Among 13 crystals of space group Cm, we want one with a band gap of 1.1 eV, give or take 0.2 eV. The calculations use PBEsol in the unnamed code and treat one candidate per run.

Earlier calculations have already provided the mean nearest-neighbour distance of these candidates. They are listed here.

\begin{tabular}{lr}
\hline
candidate & mean nearest-neighbour distance (Å) \\
\hline
AlGaIn4P6 & 2.4593 \\
SiGeSnN4 & 1.9028 \\
ScAl3O6 & 1.8670 \\
Ge7C & 2.2256 \\
Na4Mg4Sb3P & 2.7940 \\
Cs4GeSnICl11 & 2.6794 \\
Cs2LiGaHF5 & 2.0980 \\
In3Hg5O4 & 2.1938 \\
GeSnPb3 & 2.8098 \\
Zn3SnO4 & 1.9870 \\
LuAlGa2O6 & 1.8643 \\
AlGa2Cd3Sb3Te3 & 2.6897 \\
Sn4Te2SeS5 & 2.6436 \\
\hline
\end{tabular}

In earlier results for crystals of space group Cm, the band gap has mostly been smaller where the mean nearest-neighbour distance is larger, so the mean nearest-neighbour distance serves as a guide for picking candidates. First up is Ge7C, with a result of 0.0 eV. The target lies above this result, so the search continues with Zn3SnO4, which has a smaller mean nearest-neighbour distance of 1.9870 Å. It yields 0.7 eV. Too low, so we choose a smaller mean nearest-neighbour distance. The next candidate is SiGeSnN4 (1.9028 Å), which gives 1.1 eV. This is the crystal the search was looking for.